We seek the biaxial strain in the (0001) plane at which Al7Sb3As4 (R3m) has a density of 3.87 g/cm³, to within 0.01 g/cm³. The density is calculated with PBE using VASP. Consider only -0.5, 0, +0.5 and +1 %, since runs at any other setting are not possible here.

The first run, at 0 %, gives 3.85 g/cm³.

The current result is too low. It is known that stretching a crystal usually lowers its density. The search therefore moves to -0.5 %, which gives 3.87 g/cm³.

The result is within the tolerance of the target value, so no further run is needed. The search took two runs.